## A search among films with (10-10) faces for a target surface energy

This section searches 13 films with (10-10) faces for one whose surface energy equals 3.0 J/m², allowing a deviation of 0.1 J/m². Each candidate is calculated separately in VASP with PBEsol.

Earlier calculations provide the mean nearest-neighbour distance for every candidate. These values are collected below.

```
candidate,crystal structure,film,mean nearest-neighbour distance (Å)
Zr2HfN3(10-10),P-3m1,11.1 Å,2.1639
TiSiC2(10-10),P6_3mc,5.6 Å,1.8869
ZnNiSn2(10-10),P-3m1,10.8 Å,2.5262
MoB2(10-10),P6_3/mmc,5.0 Å,1.8153
MgS(10-10),wurtzite,10.5 Å,2.3869
ZrHf2CN2(10-10),P-3m1,11.2 Å,2.1608
TaMoN2(10-10),P-3m1,7.5 Å,2.1236
MgAl(10-10),R-3m,6.1 Å,2.8542
RhTe2(10-10),CdI2 type,6.8 Å,2.5867
ZrTaC2(10-10),R-3m,4.6 Å,2.0897
ZrTi2N3(10-10),P-3m1,8.0 Å,2.0184
Ga2InN3(10-10),P-3m1,10.7 Å,1.9503
Pd2As(10-10),P-62m,5.8 Å,2.5034
```

In selecting candidates, use is made of the observation, based on earlier results for films with (10-10) faces, that a larger mean nearest-neighbour distance is mostly associated with a lower surface energy.

For ZrTaC2(10-10), the first crystal considered, the surface energy comes out as 4.1 J/m².

The result is above the target, which points to a crystal with a larger mean nearest-neighbour distance. For MgS(10-10), with a mean nearest-neighbour distance of 2.3869 Å, the value obtained is 0.6 J/m².

Linear estimation from the two latest results indicates a mean nearest-neighbour distance of about 2.1831 Å. Of those remaining, Zr2HfN3(10-10) (2.1639 Å) is the nearest, and it gives 2.8 J/m².

A straight line through the last two results places the target at a mean nearest-neighbour distance of about 2.1436 Å. Of the remaining candidates, ZrHf2CN2(10-10) comes nearest, with 2.1608 Å, and it gives 3.1 J/m².

The result matches the target of 3.0 J/m² within the tolerance, so this crystal is identified as the one sought.